This section determines the biaxial strain in the (110) plane for which SmSbTe (P4/nmm) has a volume per atom of 31.3 Å³, with a tolerance of 0.1 Å³. The calculations were done with VASP at the PBE level. Only the settings 0, +1, +2 and +3 % can be run.

At 0 %, the calculated value is 30.3 Å³. So far the value is too low. It is known that stretching a crystal usually gives it more volume. The next setting is therefore +2 %, which gives 31.3 Å³. This meets the target of 31.3 Å³ within the tolerance, and the search stops here.